Find the strain along [1-100] under uniaxial stress at which Al3InC3 (P-6m2) has a volume per atom of 13.775 Å³, within 0.007 Å³. The runs use PBE in CP2K 2026.2. Runs are possible only at -1.5, -0.75, 0, +0.75 and +1.5 %.

At +1.5 %, the first run gives 13.828 Å³. With the value too high and given that stretching a crystal usually gives it more volume, the search moves to 0 %. Result: 13.753 Å³. A straight line through the last two runs reaches the target at about +0.44 %. The nearest available setting is +0.75 %, which gives 13.790 Å³. Between 0 % and +0.75 % the result passes 13.775 Å³, but no available setting lies within the tolerance. Best: +0.75 %, giving 13.790 Å³. A straight line through the two results gives about +0.45 % for 13.775 Å³.